The biaxial strain in the (111) plane at which the volume per atom of Na2MoO4 (spinel) attains 13.78 Å³, within 0.02 Å³, was located by means of PBE calculations in SIESTA. Runs are available at -1.5, -0.75, 0, +0.75 and +1.5 % and at no other settings.

An initial calculation at 0 % returned 14.01 Å³.

The current result was too high, and given that stretching a crystal usually gives it more volume, the appropriate next setting was −0.75 %. This run returned 13.89 Å³.

A straight line through the last two points reaches the target at about −1.44 %. The nearest available setting is −1.5 %, which gave 13.77 Å³.

With 13.77 Å³ at −1.5 %, the target was met. In total, three runs were required.